I searched 11 crystals that contain iron for a net spin moment per atom of 0.6 μB within 0.1 μB. The net spin moment per atom of each candidate was computed individually with PBE in SIESTA 5.4.2. All structures had first been relaxed using PBEsol.

The table below lists the density of states near the Fermi level of each candidate, taken from earlier calculations.

| candidate | structure | DOS within 0.2 eV of the Fermi level (states/eV per atom) |
|---|---|---|
| MnFeCoNi5 | Pmmm | 0.74 |
| FeNiIr2 | P-6m2 | 1.07 |
| Fe6PdPt | P4/mmm | 1.03 |
| Ba2FeWO6 | Fm-3m | 0.23 |
| YFe5 | P6/mmm | 0.84 |
| Fe2Ni2Pd3Pt | Amm2 | 0.74 |
| Fe6GeAs | R-3m | 0.76 |
| Fe3Ni2 | I4/mmm | 1.41 |
| RbFe2Bi2 | I4/mmm | 0.49 |
| FeNi | R-3m | 0.83 |
| FeNiPdPt | Pmmm | 0.78 |

Earlier results for crystals that contain iron show that those with a higher density of states near the Fermi level mostly have a larger net spin moment per atom, and I used this to guide the choice. I began with FeNiPdPt, which gave 1.2 μB. To bring the value down, I chose RbFe2Bi2, whose density of states near the Fermi level is lower at 0.49 states/eV per atom. Its result was 0.9 μB. The value was too high. Ba2FeWO6 has a lower density of states near the Fermi level (0.23 states/eV per atom) and gave 0.4 μB. The search produced no crystal with the desired property. The closest value, 0.4 μB, was obtained for Ba2FeWO6. According to the computed results and the selection rule, a suitable crystal should have a density of states near the Fermi level between 0.23 states/eV per atom and 0.49 states/eV per atom, but none of the candidates still untried has a density of states near the Fermi level in that range.